Searching crystals of four elements for a target density

This search covers 8 crystals of four elements. The goal is a density of 5.98 g/cm³ within 0.40 g/cm³, and candidates are calculated one after another using PBEsol in VASP. Each candidate's mean atomic mass is known beforehand and appears in the table below.

| candidate | structure | mean atomic mass (u) |
|---|---|---|
| HfNbAlC | P-3m1 | 77.6 |
| KLiCrCl6 | F-43m | 34.5 |
| ZrIr6Si3Ge3 | P-6m2 | 119.0 |
| Ta3NbAl4O16 | Immm | 41.7 |
| KYCo2O6 | P4/mmm | 34.2 |
| Al4GaAs2P3 | R3m | 42.0 |
| Al6Cu3PtRu2 | P4/mmm | 62.5 |
| HfTa2W3C6 | Pm | 97.0 |

In earlier results for crystals of four elements, candidates with a higher mean atomic mass mostly showed a higher density. That trend guides the selection here.

Starting with KLiCrCl6, we obtain 2.50 g/cm³. Since the value is too low, the next choice is Al6Cu3PtRu2, whose mean atomic mass of 62.5 u is higher. It yields 7.82 g/cm³. Since the value is too high, the next choice is Al4GaAs2P3, whose mean atomic mass of 42.0 u is lower. It yields 3.27 g/cm³. Where this leaves us: the wanted crystal should have a mean atomic mass no lower than 42.0 u and no higher than 62.5 u. No candidate left untried meets that condition, so the search is closed after three runs. The best result was 7.82 g/cm³, obtained for Al6Cu3PtRu2.